### Adjusting biaxial strain in the (001) plane to reach a target mean nearest-neighbour distance in Mg3ZnS4 (Pm-3m)

Calculations at the PBE level in SIESTA 5.4.2 are used here to find at which biaxial strain in the (001) plane the mean nearest-neighbour distance of Mg3ZnS4 (Pm-3m) equals 2.5568 Å, within 0.0030 Å. At present, the calculations can be carried out at -2.25, -1.5, -0.75 and 0 % only.

The first run, at -0.75 %, gives 2.5978 Å.

At present the value is too high. Physics tells us that stretching a crystal usually moves its atoms apart, so -2.25 % comes next. Its result is 2.5586 Å.

With 2.5586 Å at -2.25 %, the target of 2.5568 Å is met after two runs.